The aim is to find which of 11 crystals of space group P6_3mc that contain oxygen has an effective electron mass of 0.551 mₑ, within 0.020 mₑ. The effective electron mass is calculated for one candidate at a time with r2SCAN in VASP 6.6.1.

The table below lists the minimum direct gap of every candidate, taken from earlier calculations.

| candidate | minimum direct gap (eV) |
|---|---|
| CuCNO | 1.737 |
| CaAlAsO | 2.964 |
| Ba3GaPO7 | 3.682 |
| Ba3AlPO7 | 3.809 |
| SiGeO4 | 5.065 |
| Ba3BPO7 | 3.874 |
| MgO | 4.321 |
| SrSnO3 | 3.010 |
| TiSiO4 | 4.559 |
| MgZn2O3 | 1.870 |
| MgZn4O5 | 1.551 |

The next candidate was chosen using a trend from earlier results for crystals of space group P6_3mc that contain oxygen: a larger minimum direct gap mostly goes with a larger effective electron mass.

Starting with CaAlAsO, the calculated effective electron mass is 0.321 mₑ. Since the value is too low, the next candidate is SrSnO3, with a larger minimum direct gap of 3.010 eV. Its result is 0.374 mₑ. The result is below the target, so we choose a crystal with a larger minimum direct gap, namely Ba3GaPO7 (3.682 eV). It gives 0.545 mₑ. This crystal is therefore the one the search was looking for.